Finding the share of Si replaced by Al that gives Ta3Si3C5 (Cm) a chosen lattice parameter a

At which share of Si replaced by Al does Ta3Si3C5 (Cm) reach a lattice parameter a of 5.381 Å, within 0.030 Å? We answer this with RPBE calculations in SIESTA. Any run has to use one of 0, 33.3, 66.7 and 100 %.

A first run at 0 % returns 4.618 Å. Since the opening run used a limiting setting and its value was too low, only one side is left to try. Running 33.3 % next gives 4.645 Å. Not far enough yet. The next run, at 66.7 %, yields 5.317 Å.

Still short of the target, though in the right direction, we continue to 100 % and get 5.394 Å. This lies within the tolerance of the target, so the search ends after four runs. An interpolation between runs gives about 94.4 % for exactly 5.381 Å.